We ask which of 12 crystals that contain indium has a minimum direct gap of 2.006 eV, within 0.060 eV, and calculate the minimum direct gap one candidate at a time with revPBE+D3(BJ) in CP2K.

Earlier calculations give the mean nearest-neighbour distance of each candidate, as the table lists.

```
candidate            mean nearest-neighbour distance (Å)
InTe (P6_3/mmc)                                    2.820
Cs2InAgCl6 (Fm-3m)                                 2.816
InS (C2/m)                                         2.552
In2Ge2O7 (C2/m)                                    1.832
Al3In2As3P2 (Imm2)                                 2.439
Al2GaInO6 (R3)                                     1.913
AlInS3 (Cm)                                        2.395
AlGaIn2O6 (P-6m2)                                  1.973
Cs2LiInCl6 (P4/mmm)                                2.738
AlIn6P7 (R3m)                                      2.495
Ga4InAs3P2 (R3m)                                   2.411
In2AsP (P-4m2)                                     2.577
```

Earlier work on crystals that contain indium shows the minimum direct gap mostly falling as the mean nearest-neighbour distance rises, so candidates with a larger mean nearest-neighbour distance are expected to have a smaller minimum direct gap.

AlIn6P7 comes first and gives 0.925 eV. The result falls short of the target. We therefore pick AlGaIn2O6, whose mean nearest-neighbour distance is smaller at 1.973 Å, and obtain 2.040 eV. With this result the search finds its crystal and stops after two runs.